The question is at which pressure the mean nearest-neighbour distance of Ga2S3 (R-3m) reaches 2.4223 Å, within 0.0020 Å. Calculations with rVV10 in the unnamed plane-wave code provide the answer. Calculations are available only at 0, 1.5, 3, 4.5 and 6 GPa, so the search is confined to these settings.

The value obtained at 0 GPa, the starting point, is 2.4431 Å.

Because pressure usually brings the atoms closer together, a result that is too high points to the side of the range where 3 GPa lies, and the run at that setting gave 2.4232 Å. That result falls within the tolerance, which brought the search to an end.